This study addressed the thickness of a film with (11-20) faces required for a minimum direct gap of 2.667 eV in MgZnSeS (P3m1), within 0.020 eV. The minimum direct gap was calculated with PBE using VASP. Only the settings 6, 8.1, 10.1 and 12.1 Å were available for the calculations.

The first run, at 10.1 Å, gave 2.442 eV.

The first value was too low. To find the direction of change, a run at 6 Å was added, yielding 2.672 eV.

With this value within the tolerance, the search ended.